### Matching a set value of defect formation energy in a screen of gallium vacancies in crystals that contain sulfur

The search concerned 12 gallium vacancies in crystals that contain sulfur. A defect formation energy of 5.1 eV, with a tolerance of 0.1 eV, was to be found, and the candidates were calculated one at a time at the PBEsol level with GPAW.

The candidates are listed below together with their outward shift of the neighbours, taken from earlier calculations.

```
candidate   crystal structure                                                            defect  mean outward shift of neighbours (Å)
LiGa2CuS4               I-42m                                      Ga vacancy, cell of 31 atoms                                −0.185
AlGa5Se3S3                  –  Ga vacancy (next to 1 Al, 2 S and 1 Se), sheet, cell of 35 atoms                                −0.413
Ga2SeS                      –        Ga vacancy (next to 1 Ga and 3 S), sheet, cell of 35 atoms                                −0.617
Ga2CS                     R3m                        Ga vacancy (3-fold site), cell of 27 atoms                                 0.303
CsGaS2                   C2/c                                      Ga vacancy, cell of 31 atoms                                −0.079
LiGaS2                   P3m1                                      Ga vacancy, cell of 35 atoms                                −0.186
GaInSeS                     –                               Ga vacancy, sheet, cell of 35 atoms                                −0.606
MnGa2S4                   I-4                        Ga vacancy (site 2 of 2), cell of 34 atoms                                −0.342
Ga4TeSeS2                   –  Ga vacancy (next to 1 Ga, 2 S and 1 Se), sheet, cell of 31 atoms                                −0.296
AgGaS2                  I-42d                                      Ga vacancy, cell of 31 atoms                                −0.113
GaS                         –                               Ga vacancy, sheet, cell of 35 atoms                                −0.305
Ga8Se5S3                    –                 Ga vacancy (site 1 of 8), sheet, cell of 31 atoms                                −0.313
```

Earlier results for gallium vacancies in crystals that contain sulfur show that those with a larger outward shift of the neighbours mostly have a higher defect formation energy. This is used to guide the choice of candidates.

The search was started with the Ga vacancy in LiGaS2. Its defect formation energy was found to be 4.2 eV.

The value falls short of the target. Accordingly, the Ga vacancy in AgGaS2, whose outward shift of the neighbours is larger at −0.113 Å, was calculated next and yielded 4.2 eV.

A result below the target was obtained, so the Ga vacancy in CsGaS2 was selected, having a larger outward shift of the neighbours of −0.079 Å. The calculation gave 4.1 eV.

Contrary to the rule of thumb, the result for the Ga vacancy in CsGaS2 departed from the target. The outward shift of the neighbours alone is thus insufficient as a guide, and the search was continued. Since the last result was too low, a candidate with a larger outward shift of the neighbours was taken. For the Ga vacancy in Ga2CS (0.303 Å), 5.1 eV was obtained.

This crystal meets the tolerance and is recorded as the result of the search, which required four runs.